The question is which of 9 crystals with the zinc-blende structure has a minimum direct gap of 1.4 eV, within 0.1 eV. The minimum direct gap is calculated with G0W0@LDA in ABINIT, one candidate at a time. Geometries were taken from a PBEsol relaxation done beforehand.

Below is the mean atomic mass of each candidate, known before the search.

| candidate | mean atomic mass (u) |
|---|---|
| SnC | 65 |
| SiGe | 50 |
| BeTe | 68 |
| BN | 12 |
| CuBr | 72 |
| AgCl | 72 |
| SiSn | 73 |
| BAs | 43 |
| GaP | 50 |

Among crystals with the zinc-blende structure, a higher mean atomic mass usually goes with a smaller minimum direct gap. The search uses this to pick the next candidate. The search starts with BeTe. The result is 4.7 eV. The value is too high. The next crystal, SiSn, has a higher mean atomic mass of 73 u. The result is 1.1 eV. The value is too low. The next crystal, CuBr, has a lower mean atomic mass of 72 u. The result is 1.4 eV. The value for CuBr, 1.4 eV, is within the tolerance. The search is complete.